We look among 12 crystals of space group Amm2 that contain nitrogen for one with a band gap of 1.018 eV, within 0.100 eV. The candidates are calculated one after the other with PBEsol, using Quantum ESPRESSO.

The mean atomic mass of each candidate is known already. The values are these:

\begin{tabular}{lr}
\hline
candidate & mean atomic mass (u) \\
\hline
Ga4As2PN & 59 \\
YSc3In2N6 & 45 \\
TaVWN3 & 76 \\
Al2GaInN4 & 37 \\
Ta3CN2 & 97 \\
AlGa2In3N6 & 50 \\
Sc3Ta3Ga2N2 & 85 \\
ZrVW2N2 & 90 \\
TiPN3 & 24 \\
Al5GaN6 & 24 \\
Nb2CN & 53 \\
AlB3N4 & 14 \\
\hline
\end{tabular}

Among crystals of space group Amm2 that contain nitrogen, a higher mean atomic mass has mostly gone together with a smaller band gap in earlier results, and this is used to choose among the candidates.

We start with AlB3N4. Its band gap is 3.054 eV. That is too high, so the next candidate is a crystal with a higher mean atomic mass: Ga4As2PN, whose mean atomic mass is 59 u. It gives 0.000 eV. The last two results, taken on a straight line, point to a mean atomic mass of about 44 u. We therefore take YSc3In2N6, whose mean atomic mass of 45 u is nearest, and obtain 0.769 eV. From the last two results, a straight line suggests a mean atomic mass of about 40 u. The remaining candidate closest to this is Al2GaInN4 (37 u), giving 1.647 eV. This brings the search to a close after four runs. The target was 1.018 eV, and the results indicate that the wanted crystal should have a mean atomic mass between 37 u and 45 u. Since no untried candidate lies between these values, nothing further is computed. The best approach came from YSc3In2N6, at 0.769 eV.